Band gap of crystals that contain indium: locating a target value

Problem: which of 12 crystals that contain indium has a band gap of 2.7 eV, within 0.1 eV? The band gap is calculated with HSE06@PBE in GPAW, one candidate at a time. Before these calculations, the structures were relaxed with PBE. The mean atomic mass is already known for each candidate and is listed below.

```
candidate    structure  mean atomic mass (u)
GaIn3P4          P-4m2                 67.26
Al4InP5            R3m                 37.76
Al3InN4          P-6m2                 31.47
YAl10InN12         P-1                 26.73
Ga3InS6             R3                 51.63
In2O3           P6/mmm                 55.53
RbIn2MoF6        Fm-3m                 52.50
GaInAsP         Pmn2_1                 72.61
Cs2InAgCl6       Fm-3m                 70.12
Ga2In3BN6         P3m1                 48.23
InAlN2          Pmn2_1                 42.45
Al2In2SbAs3       Fmm2                 78.77
```

For crystals that contain indium, earlier results indicate that the band gap is mostly smaller where the mean atomic mass is higher. The choice of candidates follows this trend.

1. The first candidate is GaInAsP. Its band gap comes out at 0.9 eV.
2. To raise the result, Ga2In3BN6 is taken next, with a lower mean atomic mass of 48.23 u. It gives 1.1 eV.
3. Too low, so a lower mean atomic mass is chosen: YAl10InN12, at 26.73 u. Result: 4.9 eV.
4. From the last two results, a straight line places the target near a mean atomic mass of 39.18 u. Nearest among those left: Al4InP5 (37.76 u). Result: 1.8 eV.
5. Linear estimate: mean atomic mass about 34.56 u. Nearest remaining candidate: Al3InN4, 31.47 u. Result: 3.2 eV.

After five runs, the search stops here. The rule and the results so far place the mean atomic mass of the wanted crystal between 31.47 u and 37.76 u. No untried candidate has a mean atomic mass in that range. The closest value came from Al3InN4, with 3.2 eV.